Calculations with PBEsol in VASP are used to search 14 films with (111) faces for one whose surface energy comes to 1.454 J/m², allowing a deviation of 0.060 J/m², with one candidate calculated at a time. As a starting point, the table below collects the mean nearest-neighbour distance of each candidate, as obtained in earlier calculations.

```
candidate   crystal structure    film  mean nearest-neighbour distance (Å)
FeCo3(111)         Cu3Au type   8.0 Å                                 2.42
Mg3Sc(111)         Cu3Au type  10.3 Å                                 3.07
CoSi2(111)           fluorite   9.2 Å                                 2.29
PdSb2(111)               Pa-3  11.2 Å                                 2.66
GdPd3(111)         Cu3Au type   7.1 Å                                 2.83
ZnAg3(111)         Cu3Au type   4.6 Å                                 2.76
Co3Mo(111)         Cu3Au type   4.1 Å                                 2.38
AuPd3(111)         Cu3Au type   9.1 Å                                 2.76
Ru3Sb(111)         Cu3Au type   9.0 Å                                 2.65
FePt3(111)         Cu3Au type   6.7 Å                                 2.68
Mg3Pd(111)         Cu3Au type   7.2 Å                                 2.82
VPt3(111)          Cu3Au type   4.5 Å                                 2.52
CdPt3(111)         Cu3Au type  11.5 Å                                 2.78
HfAl3(111)         Cu3Au type  21.1 Å                                 2.83
```

Previous results for films with (111) faces suggest an opposing trend: where the mean nearest-neighbour distance is larger, the surface energy is mostly lower, and the search draws on this. The first candidate is AuPd3(111), and its surface energy is calculated to be 1.544 J/m². The result lies above the target, so the next candidate should have a larger mean nearest-neighbour distance. This is CdPt3(111), whose mean nearest-neighbour distance is 2.78 Å, and it yields 1.461 J/m². The search therefore ends with this crystal, which matches the target of 1.454 J/m² after two runs.